Matching a required mean nearest-neighbour distance within a set of crystals of three elements

This entry documents a search among 12 crystals of three elements for a mean nearest-neighbour distance of 2.279 Å (tolerance 0.030 Å), evaluating candidates individually with r2SCAN in the unnamed code. The mean atomic mass, known for all candidates, is given in the table below.

| candidate | mean atomic mass (u) |
|---|---|
| Zr3HfSe8 (I-42m) | 90 |
| Ca3V2O8 (C2/m) | 27 |
| MnPtSn (half-Heusler) | 123 |
| MoSiGe (Fdd2) | 66 |
| ZnSnN2 (R3m) | 53 |
| Ni4PdPt2 (R3m) | 104 |
| LaOF (R-3m) | 58 |
| KTaO2 (P6_3/mmc) | 63 |
| W2SiC (R-3m) | 102 |
| ZnCuO2 (P4/mmm) | 40 |
| Ir3Ru3W2 (P-6m2) | 156 |
| RbBiF4 (R-3m) | 62 |

Earlier results for crystals of three elements show that those with a higher mean atomic mass mostly have a larger mean nearest-neighbour distance. This guides the choice of the next candidate.

1. For MnPtSn, the first crystal calculated, the mean nearest-neighbour distance is 2.688 Å.
2. As the result exceeds the target, the next candidate should have a lower mean atomic mass. KTaO2, with 63 u, yields 2.267 Å.

With this result the target of 2.279 Å is met within the tolerance, and this crystal is therefore the answer.